There are 11 crystals of space group P4/mmm that contain oxygen to choose from. We want one with a band gap of 1.77 eV, give or take 0.09 eV. Each candidate is calculated in turn with PBE in VASP 6.6.1.

Past calculations have worked out the formation energy for each of these crystals. The table below collects them.

| candidate | formation energy (eV/atom) |
|---|---|
| CsNb2InO7 | −2.14 |
| TiSiPb2O6 | −2.07 |
| Rb2TaNbO6 | −2.51 |
| CsScHf2O6 | −2.90 |
| NaLaHf2O6 | −3.27 |
| W2SeO9 | −1.38 |
| Ce3HfO8 | −3.43 |
| La2AlFeO6 | −2.83 |
| La2AlNiO6 | −2.73 |
| Ba3Zr2SnO9 | −2.93 |
| CaTiSO2 | −2.47 |

Among crystals of space group P4/mmm that contain oxygen, a higher formation energy mostly goes with a smaller band gap, according to earlier results. The search uses this to pick the next candidate.

The search begins with La2AlFeO6. The calculation gives 0.00 eV.

Too low. Ce3HfO8 has a lower formation energy, namely −3.43 eV/atom, so it comes next. It gives 1.82 eV.

That matches the target of 1.77 eV. The search ends here, after two runs.